The task is to identify which of 11 crystals of space group R32 that contain tin reaches a lattice parameter c of 14.52 Å within 0.07 Å. Calculations with r2SCAN in the unnamed plane-wave code treat one candidate at a time. The table below lists each candidate together with its mean atomic mass, which is known beforehand.

<table>
<tr><th>candidate</th><th>mean atomic mass (u)</th></tr>
<tr><td>In5Sn</td><td>115</td></tr>
<tr><td>Ag5Sn</td><td>110</td></tr>
<tr><td>MgAl2SnO6</td><td>29</td></tr>
<tr><td>Pd5Sn</td><td>108</td></tr>
<tr><td>Cu5Sn</td><td>73</td></tr>
<tr><td>ZnSnO3</td><td>46</td></tr>
<tr><td>BaSc2SnO6</td><td>44</td></tr>
<tr><td>CdSnO3</td><td>56</td></tr>
<tr><td>Ni5Sn</td><td>69</td></tr>
<tr><td>SrSc2SnO6</td><td>39</td></tr>
<tr><td>Au5Sn</td><td>184</td></tr>
</table>

Within crystals of space group R32 that contain tin, earlier results link a higher mean atomic mass to a larger lattice parameter c in most cases. The candidates are chosen accordingly.

1. The search starts with CdSnO3, whose lattice parameter c comes out as 14.40 Å.
2. This result is too low, so the next candidate has a higher mean atomic mass: Ni5Sn, with 69 u. It gives 12.60 Å.
3. The calculation for Ni5Sn did not bring the result closer to the target, which shows that factors other than the mean atomic mass play a part. The search goes on. Because the result is too low, Au5Sn is calculated next. Its mean atomic mass of 184 u is higher, and it yields 14.52 Å.

This is the crystal that was looked for, and the search ends.